Calculations with PBEsol in SIESTA 5.4.2 are used to find out at which pressure the band gap of Ba2TaBiO6 (R-3) equals 2.24 eV, to within 0.02 eV. No run can be made at settings other than 0, 5, 10, 15 and 20 GPa.

A first run is made at 0 GPa. It gives 2.52 eV.

Because the first run was made at an extreme setting and came out too high, every remaining choice lies on one side of it. The workflow therefore moves to 5 GPa, and this run returns 2.43 eV.

From the last two runs, a linear estimate puts the target at about 15.6 GPa. The run is made at 15 GPa, the nearest available setting, and gives 2.25 eV.

That is close enough to the target of 2.24 eV, and the search stops after three runs.